At which pressure does LuYSi2O7 (C2) reach a change in volume per atom of -3.9 %, within 0.1 %? We settle this with PBEsol calculations done in VASP 6.6.1. The calculations can be done at 1.5, 3, 4.5 and 6 GPa and at no other settings.

A first run at 3 GPa yields -2.0 %. The value is above the target. With only one point we cannot yet see the direction, so the next run was at 4.5 GPa, giving -3.0 %.

Taking a straight line through the last two runs, we expect the target near 5.8 GPa. The run at 6 GPa, the nearest setting available, gives -3.9 %. This result is inside the tolerance, so the search is complete.